**Finding a crystal of a chosen volume per atom among crystals that contain molybdenum**

Target: a volume per atom of 12.9 Å³, within 0.3 Å³, among 10 crystals that contain molybdenum. Each candidate is calculated in turn with PBE in VASP. Known in advance for all candidates is the mean atomic mass, given in the following table.

| candidate | structure | mean atomic mass (u) |
|---|---|---|
| WMo2N3 | C2/m | 69.63 |
| AuMo | CsCl type | 146.46 |
| TiNbMo2O10 | P4mm | 35.19 |
| Cr3MoO8 | Cmmm | 31.66 |
| AgMo4 | Fmmm | 98.33 |
| Rb4MoSe3S | R3m | 78.53 |
| MnMo3 | R-3m | 85.70 |
| TiAl6Mo | P4/mmm | 38.21 |
| Mn2Mo4C | Fd-3m | 72.24 |
| Cr4MoN5 | R-3m | 37.40 |

Among crystals that contain molybdenum, a higher mean atomic mass has mostly gone with a larger volume per atom in earlier results. The choice is guided by this. For AgMo4, taken first, the volume per atom is 16.2 Å³. To bring the result down, MnMo3 is calculated next, with a lower mean atomic mass of 85.70 u. It gives 14.8 Å³. A linear estimate from the last two results places the target near a mean atomic mass of 68.56 u. The closest remaining candidate, WMo2N3 at 69.63 u, gives 10.1 Å³. From a straight line through the two latest results, a mean atomic mass of about 79.20 u is expected to meet the target. Rb4MoSe3S, with 78.53 u, is nearest among the remaining ones. Result: 37.4 Å³. A straight line through the last two results puts the target at a mean atomic mass of about 70.54 u. Of those left, Mn2Mo4C comes nearest (72.24 u) and gives 13.1 Å³. The crystal sought has been found.